**Screening of crystals that contain antimony for a chosen effective electron mass**

Here the question is which of 10 crystals that contain antimony reaches an effective electron mass of 0.348 mₑ within 0.030 mₑ, answered by calculating one candidate at a time with r2SCAN in VASP.

Listed below is the minimum direct gap for each candidate, as known from earlier calculations.

| candidate | structure | minimum direct gap (eV) |
|---|---|---|
| BaSrScSbO6 | R3 | 4.343 |
| ZnAgSbO4 | I-4 | 0.944 |
| Li7SbO6 | R3 | 4.691 |
| NaSbF6 | R-3 | 6.162 |
| Hf4CoIr3Sb4 | P-43m | 1.335 |
| Al2GaInSb4 | Cm | 0.735 |
| CaMg2Sb2 | P-3m1 | 1.997 |
| SrMg2Sb2 | P-3m1 | 2.092 |
| GaBSbAs | R3m | 1.085 |
| Al3Ga3Sb2As4 | Cm | 1.054 |

Among crystals that contain antimony, a larger minimum direct gap has mostly gone with a larger effective electron mass in earlier results, and the choice of candidates follows this trend.

For Li7SbO6, the first candidate, the result is 0.689 mₑ.

Too high. A crystal with a smaller minimum direct gap is chosen, SrMg2Sb2 (2.092 eV), and gives 0.313 mₑ.

Since the value falls short, a candidate with a larger minimum direct gap comes next. That is BaSrScSbO6 (4.343 eV), which gives 0.585 mₑ.

No crystal meeting the criterion was found. Taken together, the computed results and the search rule place the required minimum direct gap between 2.092 eV and 4.343 eV, and none of the candidates not yet computed lies in this window. The nearest value obtained was 0.313 mₑ, for SrMg2Sb2.